Using PBE+D3(BJ) in the unnamed plane-wave code, we calculated the density of one candidate at a time, looking among 9 crystals of two elements for a value of 6.08 g/cm³ within 0.20 g/cm³.

The known mean atomic mass of each candidate is given below.

| candidate | mean atomic mass (u) |
|---|---|
| Bi2Se3 (tetradymite) | 131 |
| C3N (P2/m) | 13 |
| MoS2 (Cm) | 53 |
| CS2 (P4/mmm) | 25 |
| Sb2Te3 (tetradymite) | 125 |
| LaP (rock salt) | 85 |
| NaH (CsCl type) | 12 |
| NaC12 (P6/mmm) | 13 |
| HgTe (rock salt) | 164 |

For crystals of two elements, earlier results indicated that a higher mean atomic mass mostly went with a higher density. We used this to choose among the candidates.

A first run was made for CS2, giving 3.25 g/cm³. Since the value was below the target, the search moved to a higher mean atomic mass with LaP, at 85 u, which gave 5.25 g/cm³. From the last two results, a linear estimate gave a mean atomic mass of about 110 u. Of those not yet calculated, Sb2Te3 was nearest at 125 u. It gave 6.61 g/cm³. The search was closed after three runs. Based on what had been computed and on the rule that steered the choice of candidates, a mean atomic mass between 85 u and 125 u was expected for the wanted crystal. No untried candidate fell between those bounds. The result nearest to the goal was 6.61 g/cm³, obtained for Sb2Te3.